# The lattice parameter c of ScInO3 (R32) as a function of the pressure

The target is a lattice parameter c of 14.39 Å for ScInO3 (R32), with a tolerance of 0.02 Å. The setting to be varied is the pressure. All runs use PBEsol in VASP 6.6.1. The choice of setting is limited. A run can be made at 0, 2, 4, 6 and 8 GPa only.

The first run, at 0 GPa, gives 14.47 Å. The current value is too high. We recall that pressure usually shortens the lattice parameters. This points to 4 GPa as the next setting, and the calculation gives 14.31 Å.

A straight line through the last two runs reaches the target at about 2.0 GPa. The nearest available setting is 2 GPa. It gives 14.39 Å. This is within the tolerance. No further run is needed.